### Crystals of space group P3m1 that contain nitrogen screened by Young's modulus

The aim is to find, among 12 crystals of space group P3m1 that contain nitrogen, one with a Young's modulus of 51.5 GPa, within 10.0 GPa. Candidates are calculated one after another with MACE-MPA-0 in MACE. Previous calculations provide the volume per atom for all candidates:

| candidate | volume per atom (Å³) |
|---|---|
| Ta2V3CN4 | 9.8 |
| Ti2MnCN2 | 9.2 |
| In6As5N | 27.2 |
| HfNbCN | 11.6 |
| MgHfN2 | 12.6 |
| Ta3NbN4 | 12.7 |
| TaNb3N4 | 12.9 |
| ZrHf2WN4 | 11.4 |
| TiMo3CN3 | 10.1 |
| AlGa3In4N8 | 13.8 |
| ZrHfTiN3 | 11.2 |
| Ga6Sb2P3N | 21.9 |

Earlier results for crystals of space group P3m1 that contain nitrogen show that those with a larger volume per atom mostly have a lower Young's modulus. This guides the choice of the next candidate.

The first calculation, for AlGa3In4N8, gives 158.8 GPa. The value lies above the target, so the next candidate needs a larger volume per atom. Ga6Sb2P3N, with 21.9 Å³, gives 53.5 GPa. This crystal is the one that was looked for, and the search ends after two runs.